**Share of Zn replaced by Cd required for a given lattice parameter b of MgZn3O4 (Amm2)**

This section determines, by PBEsol calculations in VASP 6.6.1, the share of Zn replaced by Cd that brings the lattice parameter b of MgZn3O4 (Amm2) to 6.72 Å within 0.03 Å. The set of permitted settings is restricted to 0, 33.3, 66.7 and 100 %.

Starting at 100 %, the result is 7.02 Å.

With 66.7 %, the next run gives 6.73 Å. This setting was chosen because the first run, made at the outermost available setting, gave a value above the target, which leaves settings on one side only. The deviation from 6.72 Å is within the tolerance. The search is complete after two runs.